## Setting the band gap of AlGaN2O8 (C2) by variation of biaxial strain in the (001) plane

For AlGaN2O8 (C2), the biaxial strain in the (001) plane is varied until the band gap comes to 4.213 eV within 0.005 eV. Method: PBE, program: VASP 6.6.1. No settings other than -1.6, -0.8, 0, +0.8 and +1.6 % can be run.

Starting at -0.8 %, a value of 4.223 eV is found.

Result too high. A second setting, -1.6 %, is tested to fix the direction. It gives 4.242 eV.

Wrong direction. A run on the other side, at +0.8 %, gives 4.173 eV.

The results at -0.8 % and +0.8 % bracket the target. 0 %, between them, gives 4.200 eV.

No setting meets the tolerance. The target of 4.213 eV lies between the results for -0.8 % and 0 %, which are neighbouring settings, but neither result is close enough. The closest is -0.8 %, with 4.223 eV. A straight line between the two results reaches the target at about -0.45 %.